The biaxial strain in the (001) plane at which ZrTiO4 (I-4m2) reaches a given density

The runs below search for the biaxial strain in the (001) plane that gives ZrTiO4 (I-4m2) a density of 4.489 g/cm³, allowing 0.004 g/cm³ either way. They were done with LDA in the unnamed plane-wave code. The data set contains runs for -1, 0, +1 and +2 %, and for no other settings.

Starting at -1 %, the calculation gives 4.543 g/cm³.

We know that stretching a crystal usually lowers its density. With the value so far too high, the next run is placed at 0 %. It gives 4.516 g/cm³.

A straight line through the last two runs reaches the target at about +1.0 %. The nearest available setting is +1 %, which gives 4.487 g/cm³.

That lies close enough to the target of 4.489 g/cm³, so no further runs are needed.